Which of 8 crystals that contain lanthanum has a transverse speed of sound of 1.843 km/s, within 0.070 km/s? The transverse speed of sound is calculated for one candidate at a time, with MACE-MPA-0 in MACE.

Earlier calculations give the mean nearest-neighbour distance of each candidate. The table lists them.

\begin{tabular}{lrr}
\hline
candidate & structure & mean nearest-neighbour distance (Å) \\
\hline
NaLaZr2O6 & Cmmm & 2.20 \\
LaTiSi & I4\_1md & 2.79 \\
LaEuO3 & P3m1 & 2.40 \\
La2AlNiO6 & P4/mmm & 2.07 \\
LaScCO & R3m & 2.42 \\
La2ScInO6 & R3 & 2.18 \\
La3In & Cu3Au type & 3.59 \\
LaTa2AlO8 & C2 & 1.93 \\
\hline
\end{tabular}

We choose by mean nearest-neighbour distance. For crystals that contain lanthanum, a larger mean nearest-neighbour distance has mostly gone with a lower transverse speed of sound. Start with LaScCO. The result is 3.292 km/s. Too high. Next is La3In, whose mean nearest-neighbour distance is larger (3.59 Å). The result is 1.820 km/s. This is the crystal we were looking for.